The aim was to identify, among 12 crystals that contain tantalum, a crystal whose formation energy equals -0.81 eV/atom to within 0.02 eV/atom. Calculations at the PET-OMat-S level were run with UPET 0.3.1 for one candidate at a time.

The mean nearest-neighbour distance of each candidate is known from earlier calculations and is listed below.

```
candidate              mean nearest-neighbour distance (Å)
TaW2N3 (I4/mmm)                                     2.1348
TaWCN (Pmm2)                                        2.2081
TaIrGe (half-Heusler)                               2.6085
TaMoN (R3m)                                         2.1606
Ta2NbCN2 (Pm)                                       2.1005
TaMo4 (Fmmm)                                        2.7259
Ta5WC2N4 (Cm)                                       2.0851
TaMoSi3Ge (Amm2)                                    2.6745
Ta5Nb5Ge6 (Cm)                                      2.6410
TaAlPt (half-Heusler)                               2.6260
TaPt (P4/nmm)                                       2.7116
TaNbAl10Pt4 (Cmmm)                                  2.6305
```

In earlier results for crystals that contain tantalum, candidates with a larger mean nearest-neighbour distance mostly showed a higher formation energy as well. The search is directed accordingly.

For TaIrGe, calculated first, the result was -0.58 eV/atom.

Since the last result was too high, a candidate with a smaller mean nearest-neighbour distance was taken. For TaWCN (2.2081 Å), -0.66 eV/atom was obtained.

The value exceeds the target. Accordingly, Ta5WC2N4, whose mean nearest-neighbour distance is smaller at 2.0851 Å, was calculated next and yielded -0.82 eV/atom.

The target of -0.81 eV/atom is thus met within the tolerance, and the search is concluded after three runs.